At which strain along [0001] under uniaxial stress does the minimum direct gap of MgZn2CdS4 (P3m1) come to 1.696 eV, within 0.010 eV? This is answered with calculations in the unnamed code, using PBEsol. The available settings are limited to -3, -1.5, 0, +1.5 and +3 %.

A first calculation at 0 % yields 1.611 eV. The value so far is too low. The direction of change is not yet known. A run at -1.5 % is made to find it. It gives 1.658 eV. A linear estimate from the last two runs puts the target near -2.7 %. The closest setting that can be used is -3 %. The run there gives 1.690 eV. The result falls inside the tolerance. The search is complete.